The aim is a Debye temperature of 134.4 K (within 9.0 K) among 12 crystals that contain nickel. SevenNet-0 calculations in SevenNet treat one candidate at a time.

Below, the candidates are listed with their known mean atomic mass.

| candidate | mean atomic mass (u) |
|---|---|
| Co4NiGe (P-6m2) | 61.18 |
| NiCu2PbS4 (I-4) | 65.15 |
| Mg4ZnNi3O8 (P-6m2) | 29.17 |
| Co4NiSi10 (R-3m) | 38.35 |
| NiPd (WC type) | 82.56 |
| Ni3Si2Ge (Pm) | 50.81 |
| MnFeNi5Pt (Immm) | 74.92 |
| Fe4Ni5Pt (P2/m) | 71.19 |
| In2NiAuPd2 (P3m1) | 116.36 |
| MnFe2CoNi4 (Pmmm) | 57.54 |
| MnNi3 (Cu3Au type) | 57.75 |
| AlFeNi6 (P4/mmm) | 54.37 |

Among crystals that contain nickel, a higher mean atomic mass has mostly gone with a lower Debye temperature in earlier results. The choice of candidates follows this trend.

First in line is MnFeNi5Pt, with a Debye temperature of 339.9 K. Next is In2NiAuPd2, whose mean atomic mass of 116.36 u is higher. Its result is 132.9 K. Since this agrees with the target of 134.4 K, the search ends with this crystal.